Finding the share of In replaced by Al that gives Ga5In3As8 (Cm) a chosen formation energy

For Ga5In3As8 (Cm) I look for the share of In replaced by Al at which the formation energy comes to −0.4424 eV/atom, within 0.0050 eV/atom, using r2SCAN calculations in VASP. For this question I work with the settings 0, 33.3, 66.7 and 100 % only, because those are the ones at which a run can be done.

I begin at 66.7 %, which gives −0.4834 eV/atom. The result lies below the target, and a second run is needed to find the direction. At 33.3 % it comes out at −0.4443 eV/atom. That is within the tolerance, so I stop here.